The task is to find, among 8 crystals of space group P4mm, a crystal whose band gap lies within 0.060 eV of 1.136 eV. Candidates are calculated one after the other with G0W0@PBE in VASP 6.6.1. All structures used here had first been relaxed with rev-vdW-DF2. Each candidate's mean atomic mass is known beforehand and is shown in the following table.

| candidate | mean atomic mass (u) |
|---|---|
| MgSnO2 | 43.8 |
| MgGeO2 | 32.2 |
| ZnSnO2 | 54.0 |
| GePbO2 | 78.0 |
| Pb2SeS | 131.4 |
| SnPbO2 | 89.5 |
| LiSbO2 | 40.2 |
| GeSnO2 | 55.8 |

Since earlier results for crystals of space group P4mm show that those with a higher mean atomic mass mostly have a smaller band gap, the mean atomic mass of each candidate offered a guide to where its band gap would lie.

Pb2SeS is calculated first. Its band gap is 0.511 eV. This is below the target, and SnPbO2 is chosen next for its lower mean atomic mass of 89.5 u. It yields 1.099 eV. This crystal is the one that was looked for, and the search ends after two runs.